### Picking out one of the crystals that contain indium by its band gap

The search covers 10 crystals that contain indium, looking for a band gap of 1.273 eV within 0.050 eV, and each candidate is calculated individually with PBE in the unnamed plane-wave code.

Earlier calculations already give the formation energy for every candidate, as listed here:

```
candidate,structure,formation energy (eV/atom)
GaIn2SbAs2,P3m1,-0.19
InCuO2,P6_3/mmc,-1.11
ScAl2InO6,P2_1/c,-2.57
AlGa3In2P6,P3m1,-0.36
Al4In2As5P,Cm,-0.41
YSc2In2N5,R3m,-0.92
Ta6In5,P6_3/mmc,0.20
AlGaIn2S6,Cm,-0.66
La2Ga5In5Co,I-4m2,-0.27
Ga3InP4,Amm2,-0.36
```

The choice of candidates is guided by earlier results for crystals that contain indium, in which a higher formation energy has mostly gone together with a smaller band gap.

For the first candidate, AlGaIn2S6, the calculated band gap is 1.146 eV. As the result lies below the target, the search continues with YSc2In2N5, where the formation energy is lower at −0.92 eV/atom, and obtains 1.262 eV. Since this meets the target value 1.273 eV, the search is finished.